### The biaxial strain in the (10-10) plane at which Cu7Ag (P-6m2) reaches a target density

For Cu7Ag (P-6m2), the biaxial strain in the (10-10) plane is to be found at which the density comes to 9.284 g/cm³ ± 0.010 g/cm³. Each setting is calculated with r2SCAN in VASP 6.6.1. The possible settings for a run are limited to -1.5, -0.75, 0, +0.75 and +1.5 %, so the answer has to be found among these values.

Starting at -1.5 %, the result is 9.463 g/cm³. So far the result is too high. It is known that stretching a crystal usually lowers its density. The search therefore continues with 0 %, and the calculation returns 9.340 g/cm³.

Assuming a straight-line dependence through the last two runs, the target would be met at about +0.68 %. At +0.75 %, the nearest available setting, the result is 9.284 g/cm³. This meets the target of 9.284 g/cm³: at +0.75 % the value is 9.284 g/cm³. The search took three runs.

The table below lists all runs described above, in the order in which they were carried out.

```
strain (%)  density (g/cm³)
-1.5                  9.463
0                     9.340
0.75                  9.284
```